The question is which strain along [001] under uniaxial stress gives SiC (zinc blende) a birefringence of -0.011, with a tolerance of 0.002. PBEsol calculations in VASP 6.6.1 settle it. Only the settings -2.4, -1.2, 0, +1.2 and +2.4 % are available for calculation, and no values in between can be run.

First, 0 %: the run gives 0.000. That lies above the target. To find the direction, a second run is made at -1.2 %, and it gives -0.011. This is within the tolerance. The search is complete after two runs.